## The minimum direct gap of crystals that contain oxygen and the search for a specified value

The task is to identify which of 13 crystals that contain oxygen has a minimum direct gap of 3.80 eV, within 0.20 eV. The minimum direct gap is calculated with PBE+D3(BJ) in Quantum ESPRESSO, one candidate at a time.

Values of the formation energy from earlier calculations are listed below for all candidates.

```
candidate  structure  formation energy (eV/atom)
LiP2HO6          R32                       -1.53
NaBH8O7          P-1                       -1.27
Al2O3           R-3c                       -3.06
LiSe2ClO2       Imm2                        0.22
RbBH8O7          P-1                       -1.26
AlHO2           Pnnm                       -2.32
PbO             Pbcm                       -1.13
SnO           Pmn2_1                       -1.22
LiGaH4O4        P2/m                       -1.39
CdSnO2        P2_1/m                       -1.12
Ge2CO2         I-4m2                       -0.70
Li2H2SO           Pm                       -1.14
MgZnH4O4        P2/m                       -1.47
```

For crystals that contain oxygen, earlier results indicate that the minimum direct gap is mostly smaller where the formation energy is higher. This trend is used to choose the next candidate.

Starting with Li2H2SO, one obtains a minimum direct gap of 3.53 eV. This is too low, so a crystal with a lower formation energy is taken next. The choice is NaBH8O7, with a formation energy of -1.27 eV/atom, and it gives 4.04 eV. The value is above the target. A higher formation energy is therefore sought, and SnO (-1.22 eV/atom) is calculated next, giving 1.88 eV. Since the result is too low, the search moves to a lower formation energy. The candidate RbBH8O7, whose formation energy is -1.26 eV/atom, gives 3.93 eV. For RbBH8O7 the result is 3.93 eV, sufficiently close to 3.80 eV, and the search concludes after four runs.